Which of 12 crystals that contain magnesium has an effective hole mass of 0.300 mₑ, within a tolerance of 0.060 mₑ? To answer this, the effective hole mass of individual candidates is calculated in turn with TPSS in VASP 6.6.1.

Values of the minimum direct gap, obtained in earlier calculations, are available for all candidates and are given below.

```
candidate    structure  minimum direct gap (eV)
MgSnAsP     I2_12_12_1                     1.00
MgCdSnO3          Pmm2                     1.14
MgSiAs2         Pna2_1                     1.71
MgCdTeS            R3m                     0.96
Mg2AlAgSe4       I-42m                     2.01
Mg4HfN4          P-43m                     2.67
MgPb2Se2S         P3m1                     0.78
MgCd2Se2S         P3m1                     1.06
SrMg2Bi2         P-3m1                     0.62
Mg3Te2Se          Imm2                     2.38
Mg4Ta2S9         P-3c1                     1.16
MgCO3             R-3c                     5.80
```

In selecting candidates, use is made of the observation, based on earlier results for crystals that contain magnesium, that a larger minimum direct gap is mostly associated with a larger effective hole mass.

For SrMg2Bi2, the first crystal considered, the effective hole mass comes out as 0.109 mₑ. Since the result falls short of the target, the next candidate is chosen with a larger minimum direct gap. This is MgCdTeS, with a minimum direct gap of 0.96 eV, and its calculation yields 0.288 mₑ. The deviation from the target lies within the tolerance. This crystal is accordingly the one sought, found after two runs.